Task: find the uniaxial strain along z at which GaN (CsCl type) has a shortest interatomic distance of 2.359 Å, within 0.001 Å. The runs use PBEsol in the unnamed code. Runs are possible only at 0, +2.39, +2.71 and +4.02 %.

We begin at 0 % and get 2.341 Å.

The current value is too low. Physics tells us that stretching a crystal usually moves its atoms apart. This points to +2.71 %, which gives 2.362 Å.

A straight line through the last two runs reaches the target at about +2.32 %. The nearest available setting is +2.39 %. It gives 2.360 Å.

This meets the target 2.359 Å. No further runs are needed.